Among 11 crystals that contain titanium, a crystal is sought whose formation energy equals −1.3392 eV/atom, within 0.0500 eV/atom. Each candidate is calculated in turn with PBE in VASP. The following table lists the mean nearest-neighbour distance of each candidate, known from earlier calculations.

```
candidate,mean nearest-neighbour distance (Å)
TiTa2NbV2C4 (Pm),2.1260
Hf2Ti2MoN5 (R3m),2.1816
TiAl2 (fluorite),2.6884
TiTaPb2O6 (Pmm2),2.1432
TiNi2WSi4 (P2/m),2.4146
Ti2PN (R-3m),2.2345
Ti4CN2 (I4/mmm),2.0848
TiReSi (P-62m),2.5167
HfTiW2Si4 (Pmm2),2.5943
Ti3TaSi2Ge2 (Pmmm),2.6160
Ti2Pb2P3Cl3 (P-6m2),2.6418
```

Among crystals that contain titanium, a larger mean nearest-neighbour distance has mostly gone with a higher formation energy in earlier results. The choice of candidate follows this.

First in line is HfTiW2Si4. Its calculated formation energy is −0.2414 eV/atom. A smaller mean nearest-neighbour distance is needed after this high result, and Ti2PN, at 2.2345 Å, is calculated next, giving −1.3252 eV/atom. This crystal is therefore the one sought, and the search ends.